### What share of Bi replaced by As brings the volume per atom of AlInBi2 (P-4m2) to a target value

Using PBE in SIESTA 5.4.2, I searched for the share of Bi replaced by As at which AlInBi2 (P-4m2) has a volume per atom of 36.958 Å³, within 0.500 Å³. The available runs are at 0, 12.5, 62.5, 87.5 and 100 %, and computing at any other setting was not possible.

First try: 62.5 %, which gives 30.337 Å³. To see which way to go from a value that is too low, a second run at 100 % is needed. It gives 26.731 Å³. Wrong direction. Going to the other side, at 12.5 %, gives 35.601 Å³. Continuing in the same direction to 0 % gives 37.000 Å³. With that, the target is met within tolerance and no further runs are needed. Exactly 36.958 Å³ would fall at about 0.4 %, interpolated between the runs.